## Searching crystals of space group R-3m for a crystal with a given minimum direct gap

Target: a minimum direct gap of 1.50 eV, within 0.08 eV, among 9 crystals of space group R-3m. Each candidate is calculated with r2SCAN+rVV10 in VASP, one after the other. Before these calculations, all structures had been relaxed with PBE.

Each candidate's mean atomic mass is available in advance and appears in the table below.

| candidate | mean atomic mass (u) |
|---|---|
| CdSnSe2 | 97 |
| MgZrN2 | 36 |
| Si5GeN8 | 23 |
| Y6ScInN8 | 50 |
| ScInN2 | 47 |
| CdPb3S4 | 108 |
| ScGaN2 | 36 |
| Li4BrCl3 | 27 |
| Lu3Sc2N5 | 68 |

Among crystals of space group R-3m, a higher mean atomic mass mostly goes with a smaller minimum direct gap, according to earlier results. This guides the choice of candidates. The first candidate is Lu3Sc2N5, with a minimum direct gap of 1.23 eV. Too low. The next candidate, Y6ScInN8, has a lower mean atomic mass of 50 u and gives 1.27 eV. Since the value is below the target, a crystal with a lower mean atomic mass is chosen next. This is ScInN2, at 47 u, and it gives 1.82 eV. Result of the search: no match. Over three runs, the computed values together with the search rule have placed the expected mean atomic mass between 47 u and 50 u, and no untried candidate is in that range. The closest value obtained is 1.27 eV for Y6ScInN8.